## Tuning of the effective hole mass of ZrHf2GeO8 (P2/m) by biaxial strain in the (001) plane

For ZrHf2GeO8 (P2/m), the biaxial strain in the (001) plane giving an effective hole mass of 1.93 mₑ within 0.01 mₑ is located with PBEsol calculations in VASP 6.6.1. The settings available for runs are limited to -1.5, -1, -0.5 and 0 %.

A first run is made at 0 %, giving 1.88 mₑ. A result below the target was obtained at the very first setting, which lay at one end of the range. Only one direction was therefore left open, and -0.5 % was run next, giving 1.89 mₑ. Not far enough yet. The next run is made further on, at -1 %, and gives 1.93 mₑ. The target of 1.93 mₑ is thus met within the tolerance, and the search is concluded after three runs.